Our target is a band gap of 0.740 eV for Bi2Te3 (single layer), with a tolerance of 0.010 eV. The quantity to vary is the biaxial strain in its plane. Calculations are done with PBE in GPAW. The calculations are limited to the settings 0, +0.75, +1.5 and +2.25 %.

We begin at 0 %. The result is 0.933 eV. The first setting lies at the end of the range. Its value is too high. So the search continues on the one side that is left, with +0.75 %. This gives 0.867 eV.

The linear estimate is +2.19 %. Of the available settings, +2.25 % is nearest. It yields 0.736 eV. The value matches the target within the tolerance. The search is complete after three runs.